**AlPt3 (Cu3Au type): finding the biaxial strain in the (111) plane that gives a chosen volume per atom**

Which biaxial strain in the (111) plane brings the volume per atom of AlPt3 (Cu3Au type) to 15.29 Å³, within 0.04 Å³? Calculations with LAK, carried out in VASP 6.6.1, settle this. Calculations can be run only at the settings -2, -1, 0, +1 and +2 %.

The search starts at 0 %, where the value is 15.15 Å³. The current value is too low. Since stretching a crystal usually gives it more volume, the setting should move accordingly. The next run uses +1 %. Its value is 15.32 Å³. This meets the target of 15.29 Å³ within the tolerance. The search stops after two runs. An interpolation between the runs places the exact value of 15.29 Å³ near +0.82 %.